Target: a transverse speed of sound of 1.88 km/s, within 0.01 km/s, for one of 8 crystals that contain bismuth. Calculations are done one at a time with PW91 in SIESTA. Known volume per atom values for the candidates, from earlier calculations:

<table>
<tr><th>candidate</th><th>volume per atom (Å³)</th></tr>
<tr><td>AlInBi2 (Amm2)</td><td>29.116</td></tr>
<tr><td>LiBiTe2 (R-3m)</td><td>29.958</td></tr>
<tr><td>TlBiTe2 (R-3m)</td><td>36.189</td></tr>
<tr><td>KBiTe2 (R-3m)</td><td>37.845</td></tr>
<tr><td>AlIn3BiAs3 (Amm2)</td><td>30.719</td></tr>
<tr><td>KMgBi (P4/nmm)</td><td>34.518</td></tr>
<tr><td>TaNbBi2 (Imm2)</td><td>23.664</td></tr>
<tr><td>NaBiTe2 (R-3m)</td><td>33.654</td></tr>
</table>

For crystals that contain bismuth, earlier results link a larger volume per atom with a lower transverse speed of sound in most cases. Candidates are picked with this in mind.

Run 1 is LiBiTe2. Result: 1.73 km/s. The result is below target. Next comes TaNbBi2, whose volume per atom is smaller at 23.664 Å³, and it gives 1.88 km/s. Match found. The search ends with this crystal.